### Finding the biaxial strain in the (0001) plane that gives ScAlMgO4 (R3m) the minimum direct gap we want

We run VASP with PBE on ScAlMgO4 (R3m) and change the biaxial strain in the (0001) plane until the minimum direct gap lands on 4.22 eV, within 0.01 eV. Here the calculations cover 0, +0.5, +1 and +1.5 % and no other settings.

The first run, at 0 %, gives 4.26 eV. Starting at an end of the range, we get a value that is too high. That leaves one direction to search in. +1 % comes next and gives 4.18 eV. A straight line through our last two results says about +0.50 %. We pick +0.5 %, the setting nearest to it, and get 4.22 eV. We are within the tolerance now, so we can stop. In total it takes three runs.